In this example we ask which of 10 films that contain arsenic has an electron affinity of 4.071 eV, within 0.020 eV. The electron affinity is calculated for one candidate at a time, using revPBE in GPAW 26.7.0. Before these calculations were made, the structures were relaxed with PBE. The table below lists the band gap of each candidate, as known from earlier calculations.

| candidate | crystal structure | film | band gap (eV) |
|---|---|---|---|
| Al2GaAs3(100) | – | 8 Å, As at the surface | 1.19 |
| AlGaAsN(11-20) | R3m | 5.3 Å | 0.57 |
| Ga3As2P(100) | Imm2 | 4.0 Å | 1.81 |
| Al4GaAs2P3(100) | Imm2 | 4.0 Å | 2.16 |
| Ga4AsP2N(100) | – | 8 Å, N at the surface | 1.41 |
| In2SbAs(11-20) | R3m | 9.1 Å | 0.72 |
| GaInAsN(11-20) | P3m1 | 3.7 Å | 1.51 |
| GaInSbAs(11-20) | P3m1 | 8.7 Å | 1.00 |
| Ga4SbAsP2(100) | – | 8 Å, Sb at the surface | 1.47 |
| AlIn2As3(11-20) | P3m1 | 4.3 Å | 1.74 |

Earlier results for films that contain arsenic show that those with a larger band gap mostly have a smaller electron affinity. We use this trend to guide our choice. A first calculation is made for Al2GaAs3(100). The result is 3.991 eV. Because this is too low, the next run is for In2SbAs(11-20), a crystal with a smaller band gap (0.72 eV). It yields 3.932 eV. Here the rule of thumb fails: the result for In2SbAs(11-20) is further from the target. The band gap is a useful guide, but not a complete one. We are below the target, so we look for a smaller band gap. The choice falls on AlGaAsN(11-20), with 0.57 eV, which gives 4.067 eV. We have found a suitable crystal: AlGaAsN(11-20), with 4.067 eV. This took three runs altogether.